**Which of the crystals of space group P3m1 has the wanted Debye temperature**

This part records a search among 8 crystals of space group P3m1 for a Debye temperature of 355 K, within 7 K. Each candidate was calculated on its own with PBEsol in GPAW. For all candidates the mean atomic mass was known beforehand, as listed here.

```
candidate    mean atomic mass (u)
Cd2HgTe3                    134.7
Al3Ga3SbAs5                  65.5
GeSn2Te2Se                  107.4
B3SbAsP                      43.3
MgCd2Te2Se                   97.2
Cd2HgSe3                    110.4
Cd2HgS3                      86.9
Zn2Cd2Te3Se                 102.2
```

Among crystals of space group P3m1, the earlier calculations mostly pair a higher mean atomic mass with a lower Debye temperature. I applied this rule only to crystals of space group P3m1 when choosing the next candidate.

1. I calculated Cd2HgSe3 first. The result was 168 K.
2. That is too low, so I moved to a crystal with a lower mean atomic mass: Cd2HgS3, at 86.9 u. It gave 198 K.
3. Since the result was too low, the next candidate needed a lower mean atomic mass. I chose Al3Ga3SbAs5, with 65.5 u, and got 328 K.
4. Too low. I picked B3SbAsP next, with a lower mean atomic mass of 43.3 u, and obtained 647 K.

After four runs, I stopped the search without a match. Judging from the results so far and the rule that guided the search, the wanted crystal should have a mean atomic mass between 43.3 u and 65.5 u, but none of the untried candidates lies in that range. The closest result was that of Al3Ga3SbAs5, at 328 K.